We looked for a minimum direct gap of 5.144 eV, within 0.200 eV, among 11 crystals of space group Pnma that contain oxygen. One candidate at a time was calculated with PBE in GPAW 26.7.0. The geometries come from an earlier relaxation with PBEsol.

The mean atomic mass of each candidate is already known and is listed below.

```
candidate	mean atomic mass (u)
Al2SiO5	20.3
SnSeO4	43.6
ZnIn2O4	51.3
Al2SnO5	31.6
YHO2	30.5
In2O3	55.5
KSbO3	41.8
SnSO4	35.8
MgSiO3	20.1
SnTeO4	51.7
CsCNO	43.7
```

The search is guided by a trend seen in earlier results for crystals of space group Pnma that contain oxygen. In these, a higher mean atomic mass is mostly accompanied by a smaller minimum direct gap. The first candidate was MgSiO3, with a minimum direct gap of 5.945 eV. The value was too high. The next candidate, Al2SiO5, has a higher mean atomic mass of 20.3 u, and it gave 5.387 eV. Since the value was above the target, we chose a crystal with a higher mean atomic mass. The choice was YHO2, at 30.5 u, which gave 5.076 eV. It is therefore the crystal that was looked for. The search required three runs.